Finding a crystal with a chosen minimum direct gap among crystals that contain niobium

Among 13 crystals that contain niobium, we seek one whose minimum direct gap equals 3.29 eV within 0.10 eV, evaluating the candidates one after another with PBE in GPAW.

For each candidate, the formation energy has already been calculated, and these values are collected in the following table.

<table>
<tr><th>candidate</th><th>structure</th><th>formation energy (eV/atom)</th></tr>
<tr><td>Li2NbPS6</td><td>R3</td><td>-0.66</td></tr>
<tr><td>TaNbSe5</td><td>Cm</td><td>-0.47</td></tr>
<tr><td>Cs4NbGaBr12</td><td>R-3m</td><td>-1.42</td></tr>
<tr><td>K2TaNbO6</td><td>Pmm2</td><td>-2.59</td></tr>
<tr><td>TaNbSe5</td><td>Pmn2_1</td><td>-0.48</td></tr>
<tr><td>Na2TaNbN4</td><td>C2/m</td><td>-0.84</td></tr>
<tr><td>NbSi2BiO8</td><td>I-4m2</td><td>-2.24</td></tr>
<tr><td>NbAlPb2O6</td><td>P4/mmm</td><td>-2.11</td></tr>
<tr><td>NbPb2SbO6</td><td>Amm2</td><td>-1.66</td></tr>
<tr><td>Cs4NbAlBr12</td><td>R-3m</td><td>-1.49</td></tr>
<tr><td>NbTl6AsSe8</td><td>P-43m</td><td>-0.41</td></tr>
<tr><td>Sr2NbInN4</td><td>C2/m</td><td>-0.54</td></tr>
<tr><td>Mg4NbAlO8</td><td>I-4</td><td>-2.67</td></tr>
</table>

Among crystals that contain niobium, a higher formation energy has mostly gone with a smaller minimum direct gap in earlier results, which helped direct the search.

The search starts with TaNbSe5 (Cm), for which the minimum direct gap is 0.68 eV. Since the result lies below the target, we turn to a crystal with a lower formation energy, namely Mg4NbAlO8 (-2.67 eV/atom), which yields 3.58 eV. A linear estimate from the last two results places the target near a formation energy of -2.45 eV/atom, so we take K2TaNbO6, the closest remaining candidate at -2.59 eV/atom, which yields 2.12 eV. After three runs, no untried candidate remains with a formation energy between -2.67 eV/atom and -2.59 eV/atom, which is the interval where the results and the guiding rule place the wanted crystal. Of the crystals computed, Mg4NbAlO8 came closest, with 3.58 eV.